Search among 12 crystals that contain zirconium for a band gap of 3.22 eV (tolerance 0.20 eV). Each candidate run separately, revPBE in the unnamed code. Earlier calculations give the following mean nearest-neighbour distance for the candidates.

| candidate | mean nearest-neighbour distance (Å) |
|---|---|
| Ba2ZrSnO6 (P4/mmm) | 2.2784 |
| SrZrO3 (I4/mcm) | 2.2218 |
| BaZr2PbO6 (P4/mmm) | 2.2900 |
| ZrIr3 (Cu3Au type) | 2.8211 |
| ZrN (rock salt) | 2.3060 |
| Zr3HfS8 (P-4m2) | 2.5586 |
| Zr2Pb3O7 (I4/mmm) | 2.2267 |
| BaZrHfPbO6 (Pmmm) | 2.2820 |
| Sr2ZrHfO6 (I4/m) | 2.2142 |
| Ba4Zr2SnPbO12 (I4/mmm) | 2.2892 |
| Zr4Co7Ge6 (Im-3m) | 2.5337 |
| Zr3HfO8 (P-4m2) | 2.0762 |

For crystals that contain zirconium, earlier results give a trend: where the mean nearest-neighbour distance is larger, the band gap is mostly smaller. The choice of candidates follows this.

Zr3HfS8 first. Result 0.92 eV. Below target, so smaller mean nearest-neighbour distance next: BaZrHfPbO6, mean nearest-neighbour distance 2.2820 Å, gives 3.34 eV. Accepted as the crystal looked for. Total: two runs.